## Selection from crystals that contain gallium by Debye temperature

Among 10 crystals that contain gallium, a crystal with a Debye temperature of 181.5 K within 10.0 K is sought. The candidates are calculated one after another with PET-OMat-S in UPET.

For each candidate, the mean nearest-neighbour distance obtained in earlier calculations is given in the table below.

| candidate | structure | mean nearest-neighbour distance (Å) |
|---|---|---|
| AlGaSbAs | Pm | 2.5413 |
| Ga3BiSbP | P3m1 | 2.5606 |
| GaFe | CsCl type | 2.5060 |
| YSc3GaN5 | Cm | 2.2003 |
| Al4Ga2Sb3As2P | Pm | 2.5243 |
| AlGaBi2 | R3m | 2.7979 |
| Al2Ga2SbAsP2 | C2 | 2.4373 |
| Ga2Ni9Ge | P-3m1 | 2.5196 |
| ZnGaInTe4 | I-4 | 2.7077 |
| Ti2GaFe3 | P6_3/mmc | 2.5058 |

Among crystals that contain gallium, a larger mean nearest-neighbour distance has been found in earlier results to go mostly with a lower Debye temperature, and the selection was guided accordingly.

1. For Ga3BiSbP, the first crystal calculated, the Debye temperature comes out as 232.8 K.
2. The value is too high, and ZnGaInTe4, having a larger mean nearest-neighbour distance of 2.7077 Å, is therefore examined. It gives 177.4 K.

This crystal is therefore the one that was sought, and the search was concluded after two runs.